Which of 9 crystals of three elements has an elastic constant C13 of 84.3 GPa, within 5.0 GPa? Calculations with PBEsol in Quantum ESPRESSO, one candidate at a time, can find out.

Previous calculations supply the volume per atom for all of the candidates, collected here.

| candidate | volume per atom (Å³) |
|---|---|
| CdSO4 (I-4) | 17.7 |
| Zr2CN (R-3m) | 12.3 |
| Al3As2P (I-4m2) | 22.0 |
| Sc2InN3 (I-4m2) | 14.6 |
| AlPO4 (I-4) | 15.5 |
| Mg3Te2S (P3m1) | 29.4 |
| AlGa2As3 (I-4m2) | 22.7 |
| Al3P2N (I-4m2) | 16.4 |
| AlGa2N3 (I-4m2) | 11.1 |

Previous results offer a hint for crystals of three elements: where the volume per atom is larger, the elastic constant C13 is mostly lower. A calculation for Zr2CN opens the search and yields 144.1 GPa. Too high, then. Next is Al3P2N, whose volume per atom of 16.4 Å³ is larger, and it yields 85.6 GPa. This is the crystal the search was looking for, found after two runs.